The goal is the biaxial strain in the (0001) plane at which LiRhO2 (R-3m) has a Young's modulus of 143.85 GPa, to within 0.40 GPa. Each run uses PBEsol in Quantum ESPRESSO. Calculations can be done for -3, -2, -1 and 0 % and for no other setting.

We start at 0 % and get 135.14 GPa. The value from the first run is too low. That run used an extreme setting, so every remaining setting lies on one side. We try -2 % next and get 139.99 GPa. A straight line through the last two runs reaches the target near -3.6 %. The nearest available setting is -3 %, which gives 143.64 GPa. That is within the tolerance, so no further run is needed. Total: three runs.